From 11 crystals of space group R-3c, find one with a linear thermal expansion coefficient at 300 K of 33.07 ×10⁻⁶/K, to within 0.70 ×10⁻⁶/K. Candidates are calculated singly with PET-OMAD-S in UPET. From earlier calculations, the candidates have the bulk moduli shown in the table.

| candidate | bulk modulus (GPa) |
|---|---|
| InF3 | 18.4 |
| Al2O3 | 236.8 |
| In2S3 | 77.1 |
| Al2S3 | 99.6 |
| Al2Se3 | 79.9 |
| MgCO3 | 110.2 |
| AlBO3 | 204.0 |
| AlF3 | 37.0 |
| Ti2O3 | 224.1 |
| Ga2S3 | 90.7 |
| InBO3 | 161.2 |

Since earlier results for crystals of space group R-3c mostly pair a higher bulk modulus with a smaller linear thermal expansion coefficient at 300 K, this trend directs the search. Candidate one, Al2Se3, has a linear thermal expansion coefficient at 300 K of 10.49 ×10⁻⁶/K. To bring the value up, InF3 is taken next, since its bulk modulus is lower (18.4 GPa). The result is 32.77 ×10⁻⁶/K. After two runs, InF3 gives 32.77 ×10⁻⁶/K and so meets the target of 33.07 ×10⁻⁶/K.